## Pressure as a handle on the volume per atom of Li2WSnO6 (P4/m)

At which pressure does the volume per atom of Li2WSnO6 (P4/m) reach 10.6 Å³, to within 0.1 Å³? We answer this with PBEsol calculations in the unnamed code. The set of possible settings is limited to 0, 2.5, 5 and 10 GPa.

The first run, at 0 GPa, gives 11.2 Å³. So far the result is too high, and pressure lowers the volume per atom. That points to 5 GPa as the next setting. It gives 10.9 Å³. From the last two runs, a linear estimate places the target at about 10.0 GPa. At 10 GPa, the nearest available setting, we obtain 10.6 Å³. That is close enough to the target of 10.6 Å³, and the search stops.